Ba2H3NO6 (P-62m): effective hole mass as a function of strain along [0001] under uniaxial stress

The question addressed was at what strain along [0001] under uniaxial stress the effective hole mass of Ba2H3NO6 (P-62m) would be 1.379 mₑ, with a tolerance of 0.007 mₑ. It was answered by a series of r2SCAN calculations in VASP. Only the settings -1, 0, +1 and +2 % were accessible to the calculations.

The initial setting was 0 %, for which 1.393 mₑ was obtained. The result exceeded the target. With only one run, the direction of change was not yet known, so a further run was made at +2 %, which gave 1.459 mₑ. Reversing the direction, the next run was made at -1 %, where the value was 1.360 mₑ. The search therefore found no suitable setting. Of the two neighbouring settings -1 % and 0 %, whose results lay on either side of the target of 1.379 mₑ, 0 % was closer, with 1.393 mₑ. Linear interpolation gave an estimate of about -0.4 %.